**Finding a crystal with a given minimum direct gap among films that contain phosphorus**

I search 11 films that contain phosphorus for a minimum direct gap of 1.059 eV, within 0.020 eV, calculating each candidate in turn with PBEsol in the unnamed code. Earlier calculations provide the mean nearest-neighbour distance for all candidates, as follows.

| candidate | crystal structure | film | mean nearest-neighbour distance (Å) |
|---|---|---|---|
| AlInP2(11-20) | P3m1 | 14.0 Å | 2.40 |
| AlGa4InAs2P4(010) | Cm | 11.9 Å | 2.38 |
| Al2GaIn2P5(11-20) | R3m | 8.0 Å | 2.37 |
| AlGaInP3(11-20) | P3m1 | 9.9 Å | 2.37 |
| Ba4P2O(110) | Cmce | 16.2 Å | 2.78 |
| GaPO4(110) | C222_1 | 5.0 Å | 1.60 |
| GaIn2P3(11-20) | P3m1 | 10.1 Å | 2.43 |
| AlIn4Sb2P3(11-20) | R3m | 8.6 Å | 2.53 |
| AlIn4As2P3(11-20) | R3m | 6.2 Å | 2.50 |
| Ag3PSe4(100) | Pmn2_1 | 3.9 Å | 2.34 |
| Al3AsP2(010) | Imm2 | 17.6 Å | 2.37 |

In earlier results for films that contain phosphorus, the minimum direct gap mostly went down when the mean nearest-neighbour distance went up. This guides the search.

For Ag3PSe4(100), the first candidate, the minimum direct gap comes out as 1.266 eV. Above the target. A crystal with a larger mean nearest-neighbour distance comes next, AlInP2(11-20) with 2.40 Å, giving 1.627 eV. With AlInP2(11-20) the result went the wrong way, which shows that the mean nearest-neighbour distance is not the only factor. I carry on. The next candidate, AlIn4Sb2P3(11-20), has a larger mean nearest-neighbour distance of 2.53 Å and gives 1.045 eV. That matches the target of 1.059 eV within the tolerance, and I stop after three runs.